I am looking for the biaxial strain in the (001) plane at which the mean nearest-neighbour distance of ZrHf2TiO8 (P-42m) comes to 1.9774 Å (within 0.0020 Å), using PBE in VASP 6.6.1. I can only run calculations at the following settings: -4.5, -3, -1.5 and 0 %.

I started at -1.5 %, which gives 1.9900 Å. The value so far was too high. Since stretching a crystal usually moves its atoms apart, I moved to -4.5 %, on the side this points to, and obtained 1.9573 Å.

Drawing a straight line through the last two results, I estimate the target at roughly -2.7 %. I ran the closest available setting, -3 %, and got 1.9763 Å. This result lies within the tolerance, and I ended the search at this point.